# Finding a crystal with a given minimum direct gap among crystals that contain indium

Here it is shown how one of 11 crystals that contain indium can be found with a minimum direct gap within 0.10 eV of 1.28 eV. Each calculation is made with G0W0@r2SCAN in VASP 6.6.1 and covers a single candidate. A different method, r2SCAN, had been used to relax the crystal structures before these calculations were made. Each candidate has a known mean atomic mass, and these values are listed in the following table.

| candidate | mean atomic mass (u) |
|---|---|
| AlGa4In3N8 (Pm) | 47.6 |
| In6BSb7 (R3) | 110.9 |
| InCu2BSe4 (I-4) | 71.1 |
| Sc2In2N3F3 (C2) | 41.9 |
| AlIn2AsP2 (Cm) | 65.6 |
| ZrInAu (half-Heusler) | 134.3 |
| AlIn2N3 (Imm2) | 49.8 |
| In7As3P4 (R3m) | 82.3 |
| GaIn6As7 (R3) | 91.6 |
| In3As2P (I-4m2) | 87.5 |
| LiInO2 (I4_1/amd) | 38.4 |

In earlier results for crystals that contain indium, crystals with a higher mean atomic mass mostly showed a smaller minimum direct gap. Candidates are therefore picked with this trend in mind.

The first candidate is Sc2In2N3F3, for which a minimum direct gap of 3.21 eV is obtained.

The value is too high. The next candidate is therefore GaIn6As7, whose mean atomic mass of 91.6 u is higher, and 0.38 eV is found for it.

From the last two results, a straight line suggests a mean atomic mass of about 75.8 u. The candidate closest to this is InCu2BSe4, with 71.1 u, and a value of 1.29 eV is found.

With this crystal the target is reached, so no further candidates need to be calculated.